Search among crystals that contain carbon for a target shear modulus

We require a crystal, from 13 crystals that contain carbon, whose shear modulus is 36 GPa (tolerance 7 GPa). Each candidate is calculated in turn with the unnamed plane-wave code at the PBEsol level. The formation energy of each candidate is known from earlier calculations and is listed below.

| candidate | structure | formation energy (eV/atom) |
|---|---|---|
| Ta3NbC4 | Cmmm | -0.675 |
| Hf2NbCN2 | P3m1 | -1.445 |
| Si2C | Fd-3m | 0.591 |
| Si5Ge3SnC3 | Pm | 0.267 |
| WMo2C3 | P-6m2 | -0.234 |
| Ta4NbC4 | I4/m | -0.702 |
| VMo2SiC4 | P3m1 | 0.281 |
| TiCrSiC3 | P3m1 | 0.133 |
| HfC | rock salt | -1.007 |
| WGeC2 | R3m | 0.612 |
| GeSn2C | P-4m2 | 0.629 |
| TaNbCN | Pmm2 | -0.818 |
| Zr2NbCN2 | P-3m1 | -1.367 |

In crystals that contain carbon, earlier calculations show the shear modulus tending to be lower when the formation energy is higher. Candidates are chosen with this in mind.

Hf2NbCN2 was calculated first and gives 183 GPa.

The value exceeds the target. We therefore moved to WMo2C3, whose formation energy is higher at -0.234 eV/atom, and obtained 268 GPa.

The result for WMo2C3 does not follow the trend with formation energy, so the formation energy is clearly not all that counts. Since the value is too high, the search moves to a higher formation energy and takes GeSn2C (0.629 eV/atom), which yields 39 GPa.

This crystal fits the target, and the search stops here.